We look for the thickness of a film with (110) faces that brings the electron affinity of HgS (zinc blende) to 5.27 eV, to within 0.05 eV, calculating with PBEsol in VASP 6.6.1. The settings available for the runs were 4.2, 8.3, 12.5 and 16.6 Å, and no others.

At 4.2 Å, the first calculation gives 4.32 eV.
With the first run at an extreme setting and its value too low, every remaining setting lies on one side of it. Of these, we take 12.5 Å next, and it gives 5.12 eV.
We are closer, but not there yet, so we continue in the same direction to 16.6 Å, which gives 5.28 eV.
That is close enough to the target of 5.27 eV, and the search stops after three runs.

All of the runs described above are gathered in the table that follows, in the order they were made.

```
thickness (Å)  electron affinity (eV)
4.2                              4.32
12.5                             5.12
16.6                             5.28
```